## Using strain along [11-20] under uniaxial stress to adjust the volume per atom of ZrCo3B2 (P6/mmm)

Calculations with PBE in VASP 6.6.1 are used to answer one question: at which strain along [11-20] under uniaxial stress does ZrCo3B2 (P6/mmm) reach a volume per atom of 10.29 Å³, within 0.01 Å³? Not every setting can be computed. The runs are limited to -1, 0, +1 and +2 %.

We start at 0 %. The result is 10.33 Å³.

Here the result is too high. Since stretching a crystal usually gives it more volume, we can tell where to look rather than guess. The next run uses -1 %, and it yields 10.29 Å³. That value is near enough to the target, so we stop after two runs.